The density of CdZnS2 (P3m1) as a function of biaxial strain in the (11-20) plane: search for the target value

At which biaxial strain in the (11-20) plane does the density of CdZnS2 (P3m1) come to 4.598 g/cm³, within 0.009 g/cm³? This is answered by PBEsol calculations carried out in VASP 6.6.1. The settings available for runs are limited to -3, -2, -1 and 0 %.

The first run, at -3 %, gives 4.705 g/cm³.

It is known that stretching a crystal usually lowers its density. With the current value too high, -1 % was therefore chosen next, and 4.624 g/cm³ was obtained.

From a straight line through the last two results, the target is expected at about -0.4 %. The run at 0 %, the nearest possible, gives 4.581 g/cm³.

No setting meets the target. The target of 4.598 g/cm³ lies between the results for the neighbouring settings -1 % and 0 %, but neither result is within the tolerance. The closest is 0 %, with 4.581 g/cm³. A straight-line interpolation between the two reaches the target at about -0.4 %.